## Finding a crystal with a given volume per atom among crystals that contain manganese

Among 15 crystals that contain manganese, we look for a volume per atom of 14.9 Å³ with a tolerance of 0.5 Å³. The volume per atom of each candidate is calculated with PBE in VASP 6.6.1, one at a time.

We already know the mean atomic mass of each candidate. These values are listed here.

```
candidate     structure  mean atomic mass (u)
Ho6Mn6Al16Co      Fm-3m                    62
Mn2BiI            P-6m2                   111
MnCu2P         I4_1/amd                    53
Ca2Mn5Co12         R-3m                    56
ZrMnMo             Amm2                    81
Nd3Mn4Ga4         I-43m                    85
Lu9MnW4        P6_3/mmc                   169
SmMn4SiGe          Pnnm                    67
LiMnPO4            Fdd2                    22
MnZnNi2            Pmmm                    59
MnFeBi2O6        P4/mmm                    62
BaCaMn2O6         Fm-3m                    38
Pr2TbMnB7          Cmcm                    52
BaMn2As4           Fddd                    78
YMn2O4           I4_1/a                    38
```

To decide which candidate to try, we use what is known about crystals that contain manganese. Earlier results show that those with a higher mean atomic mass mostly have a larger volume per atom.

The first candidate is LiMnPO4. Its volume per atom comes out as 11.0 Å³.

The result is below the target. The next choice is a crystal with a higher mean atomic mass: MnCu2P, at 53 u. It gives 12.5 Å³.

Linear estimate: a mean atomic mass of about 103 u. Nearest candidate left: Mn2BiI, with 111 u. Result: 26.7 Å³.

To lower the result, we choose a lower mean atomic mass. The candidate Ca2Mn5Co12 (56 u) gives 12.7 Å³.

From the last two results, a straight line points to a mean atomic mass near 65 u. SmMn4SiGe is nearest among those left, with 67 u, and gives 14.6 Å³.

So the answer is SmMn4SiGe, with 14.6 Å³, found after five runs.